Which thickness of a film with (001) faces brings the band gap of NaBr (rock salt) to 4.30 eV, within 0.01 eV? Calculations with PBE in CP2K 2026.2 can answer this. Please keep in mind that only 6, 9.1, 12.1 and 15.1 Å can be computed. Intermediate settings are not accessible.

At 12.1 Å, the calculation gives 4.16 eV. Because the result is too low and the trend is not yet known, I ran a second calculation at 9.1 Å. The result was 4.19 eV. Going further in the same direction, at 6 Å, the result was 4.30 eV. This meets the target within the tolerance. The search is complete after three runs.

The table that follows lists each of the runs described above, in the order in which they were carried out.

| thickness (Å) | band gap (eV) |
|---|---|
| 12.1 | 4.16 |
| 9.1 | 4.19 |
| 6 | 4.30 |